For 10 crystals that contain oxygen, a transverse speed of sound of 1.8 km/s is sought, within 0.1 km/s. One candidate at a time is calculated, using PBEsol in SIESTA 5.4.2.

Earlier work provides volume per atom for each candidate, as listed in the following table.

| candidate | structure | volume per atom (Å³) |
|---|---|---|
| Mg3CuO4 | Pm-3m | 9.4 |
| TiO2 | Pa-3 | 9.5 |
| NaO3F | P2_13 | 11.6 |
| HfSnO4 | Cmmm | 12.5 |
| CrWO6 | P4/mmm | 12.7 |
| SnSiO4 | Cmmm | 10.1 |
| MgO | zinc blende | 12.3 |
| SnO2 | rutile | 12.6 |
| SiGePb6O2 | P4/mmm | 24.5 |
| HfNbO4 | I-4m2 | 13.5 |

Among crystals that contain oxygen, a larger volume per atom has mostly been found together with a lower transverse speed of sound. The choice of candidates is guided by this. First, Mg3CuO4 is calculated. The result is 5.0 km/s. Too high a value is found. Next comes SiGePb6O2, whose volume per atom is larger, at 24.5 Å³. The result is 1.4 km/s. The value is too low. The next candidate, CrWO6, has a smaller volume per atom (12.7 Å³). For it, 4.7 km/s is obtained. The value is too high. The next candidate, HfNbO4, has a larger volume per atom (13.5 Å³). For it, 1.9 km/s is obtained. The crystal sought has therefore been found.